Adjustment of biaxial strain in the (001) plane to set the minimum direct gap of ZrHfO4 (P-4m2)

This section finds, by RPBE calculations in VASP 6.6.1, the biaxial strain in the (001) plane at which the minimum direct gap of ZrHfO4 (P-4m2) comes within 0.040 eV of 4.138 eV. Calculations are available only at -1, 0, +1 and +2 %.

Starting at 0 %, the value obtained is 4.346 eV. The result lies above the target. To find out which way the value moves, a run at +1 % is made, giving 4.249 eV. By a linear estimate from the two latest runs, the target lies at about +2.1 %. The run is made at +2 %, the nearest possible setting, and gives 4.047 eV. The search ends without a match. Settings +1 % and +2 % are neighbours and their results enclose 4.138 eV, yet both fall outside the tolerance. Closest: +2 %, 4.047 eV. Interpolated setting for the target: about +1.5 %.